Among 11 crystals that contain oxygen, find one with a transverse speed of sound of 2.043 km/s (tolerance 0.100 km/s). Calculations: PBE in the unnamed code, one candidate per run.

Here are the candidates with their volume per atom, taken from earlier calculations:

| candidate | volume per atom (Å³) |
|---|---|
| Al3GaIn4O12 (R3) | 10.8 |
| NaLiAg2O2 (C2/c) | 14.8 |
| Li2TaAsO6 (R-3) | 9.9 |
| LaInCu2O4 (C2/m) | 16.4 |
| La4ZrHf3O14 (R-3m) | 14.5 |
| BaSrHfTiO6 (Pmm2) | 13.8 |
| LuYTa2O8 (P2) | 12.5 |
| KBa4Sb3O (I4/mcm) | 37.1 |
| BaSr2Ti3O9 (P-3m1) | 12.5 |
| ZrO2 (P2_1/c) | 12.0 |
| Zn3CdO4 (P-43m) | 13.3 |

For crystals that contain oxygen, previous calculations show volume per atom and transverse speed of sound mostly moving in opposite directions: a larger volume per atom, a lower transverse speed of sound. The choice follows from that.

1. I started with Li2TaAsO6. Its transverse speed of sound comes out as 4.272 km/s.
2. Above the target. A larger volume per atom is tried with LaInCu2O4 (16.4 Å³), which gives 2.151 km/s.
3. Too high. A larger volume per atom should help, so KBa4Sb3O (37.1 Å³) comes next and yields 1.849 km/s.

Short answer: no hit. If the results so far and the search rule hold, the wanted crystal should have its volume per atom between 16.4 Å³ and 37.1 Å³, and the untried candidates all lie outside that range. Closest result: LaInCu2O4 with 2.151 km/s.